Effective hole mass as a selection criterion for crystals of four elements

Among 13 crystals of four elements we look for a crystal whose effective hole mass is 1.6 mₑ to within 0.1 mₑ. Each candidate is calculated separately with PBEsol, using VASP 6.6.1. The band gap of each candidate is known from earlier calculations and is listed below.

| candidate | band gap (eV) |
|---|---|
| ZrHf2Pb3O9 (P4mm) | 2.144 |
| Cs3SnPb2Br9 (P-3m1) | 0.980 |
| LiHgPO4 (Pnma) | 1.569 |
| Zn2GaCuS4 (I-42m) | 1.300 |
| ScAl2GaN4 (P4mm) | 0.648 |
| ScAlBi2O6 (P-6m2) | 1.146 |
| MgHfAl2O6 (R32) | 3.787 |
| CuCSN (P6_3mc) | 1.893 |
| GaInCdSe4 (P222) | 0.839 |
| Cs2Pb2Br5Cl (I4/mmm) | 1.452 |
| CaMg2AsP (P3m1) | 1.208 |
| CsPbBrCl2 (Pmn2_1) | 2.999 |
| Sc2Al2GaP5 (Imm2) | 1.063 |

The choice is guided by a trend seen in earlier results for crystals of four elements: where the band gap is larger, the effective hole mass is mostly larger. The search begins with Sc2Al2GaP5, and the result is 0.5 mₑ. This is too low, so a crystal with a larger band gap is taken next: CsPbBrCl2, with 2.999 eV. It gives 1.7 mₑ. Its result lies within the tolerance, so this is the crystal that was looked for.